# Matching a wanted surface energy within films that contain tin

This search looks among 12 films that contain tin for one whose surface energy equals 0.51 J/m², within 0.03 J/m². Candidates are calculated one after the other with MACE-MPA-0 in MACE. Previous calculations have determined the mean nearest-neighbour distance of each candidate. These values are collected in the table below.

\begin{tabular}{lrrr}
\hline
candidate & crystal structure & film & mean nearest-neighbour distance (Å) \\
\hline
MgSnO2(010) & P2\_1/m & 7.0 Å & 2.036 \\
RhSn(001) & P2\_13 & 10.2 Å & 2.679 \\
MgSnO3(0001) & R-3 & 4.8 Å & 1.956 \\
SnSiO4(010) & Cmmm & 6.4 Å & 1.873 \\
SnPbTe2(010) & C2/m & 4.6 Å & 3.004 \\
ZnSnAs2(110) & I-42d & 10.3 Å & 2.517 \\
CdAuSn8(010) & C222 & 11.8 Å & 2.902 \\
ZnSnTeC(11-20) & R3m & 7.6 Å & 2.203 \\
Si2GeSnC2(11-20) & P3m1 & 5.2 Å & 1.959 \\
SrSnP(100) & P4/nmm & 10.8 Å & 2.653 \\
Ag3Sn(100) & Pmmn & 4.9 Å & 2.985 \\
Ni2AuSn(001) & Cmcm & 8.6 Å & 2.624 \\
\hline
\end{tabular}

In earlier results for films that contain tin, the surface energy mostly falls as the mean nearest-neighbour distance rises, so that a larger mean nearest-neighbour distance goes with a lower surface energy. The candidates are chosen accordingly.

Starting with SnSiO4(010), the calculated surface energy is 0.94 J/m².

Because the value is too high, the search turns to ZnSnAs2(110), which has a larger mean nearest-neighbour distance (2.517 Å). The calculation gives 0.52 J/m².

This value matches 0.51 J/m² within the tolerance, so this crystal is the one that was looked for.